The pressure at which the mean nearest-neighbour distance of Ag (fcc) reaches 2.8470 Å, within 0.0020 Å, is sought here by calculations with PBEsol in VASP 6.6.1. The settings considered here are restricted to 0, 1.5, 3, 4.5 and 6 GPa.

At 1.5 GPa, a value of 2.8532 Å is obtained. It is known that pressure usually brings the atoms closer together. With the current value too high, the calculation was therefore repeated at 4.5 GPa, which yielded 2.8319 Å.

From a straight line through the two most recent results, the target is expected at about 2.4 GPa. The run is made at 3 GPa, the nearest available setting, and gives 2.8422 Å. No setting was found that meets the target. The results for 1.5 GPa and 3 GPa, which are adjacent, enclose 2.8470 Å, yet both lie outside the tolerance. The nearest value, 2.8422 Å, is obtained with 3 GPa, and a straight line between the two results reaches the target at roughly 2.3 GPa.